Control of the Fermi velocity of ZnSe (rock salt) by the pressure

The Fermi velocity of ZnSe (rock salt) should reach 4.16 ×10⁵ m/s, within 0.02 ×10⁵ m/s. The pressure needed for this is found from r2SCAN calculations in the unnamed plane-wave code. Calculations are available only at the following settings: 0, 2, 4 and 8 GPa.

A first run is made at 4 GPa. It gives 4.34 ×10⁵ m/s. The value is too high. With only one run the direction is unknown, so a second run follows at 2 GPa, giving 4.26 ×10⁵ m/s. A straight line through the two latest runs gives about -0.5 GPa. Rounded to the nearest setting, 0 GPa, the run yields 4.17 ×10⁵ m/s. With this value inside the tolerance, the search is complete after three runs.